I wanted to find the biaxial strain in the (001) plane at which ScAl3 (Cu3Au type) had a minimum optical phonon frequency of 232.55 cm⁻¹, to within 0.70 cm⁻¹, and ran PBE calculations in SIESTA to find it. The set of settings open to calculation was -1.5, -0.75, 0, +0.75 and +1.5 %, and nothing else.

My first run was at 0 %. It gave 228.63 cm⁻¹. This was too low. With only one result I could not tell which way to move, so the second run was at -0.75 %, giving 230.98 cm⁻¹.

A straight line through the last two runs reached the target at about -1.25 %. The nearest available setting was -1.5 %, which gave 232.77 cm⁻¹. Since that was close enough to 232.55 cm⁻¹, no further runs were needed.